How to search sheets that contain vanadium for a target work function

Our goal is a crystal with a work function of 4.88 eV, within 0.04 eV, chosen from 15 sheets that contain vanadium. The calculations use PBE in GPAW, and we run them for one candidate at a time. Before we begin, it helps to look at the mean nearest-neighbour distance of each candidate. The values come from earlier calculations and are shown below.

```
candidate	mean nearest-neighbour distance (Å)
VWSe2S2	2.421
ZrTiVS6	2.424
VMoSe4	2.512
TaVSe2S2	2.459
VSbSe4	2.569
VCrBr6	2.526
VRhGe2Te6	2.612
HfVS4	2.416
VSnSe3S	2.484
VPtSe2S2	2.445
HfVPTe2	2.605
VSe2	2.497
V2Se3S	2.440
VSnS4	2.430
VPt2Te6	2.700
```

Among sheets that contain vanadium, a larger mean nearest-neighbour distance mostly goes together with a smaller work function, as earlier results show. This gives us a useful hint for choosing the next candidate.

Our first choice is TaVSe2S2, and the calculation gives 5.12 eV.

To bring the value down, a crystal with a larger mean nearest-neighbour distance is needed. VMoSe4, with a mean nearest-neighbour distance of 2.512 Å, gives 5.43 eV.

The result for VMoSe4 moved away from the target, against the rule of thumb. So the mean nearest-neighbour distance is not all that matters here. We continue the search. Since the value exceeds the target, the next candidate should have a larger mean nearest-neighbour distance. The calculation for VRhGe2Te6, whose mean nearest-neighbour distance is 2.612 Å, gives 4.88 eV.

That is within the tolerance, which means we have found the crystal we wanted.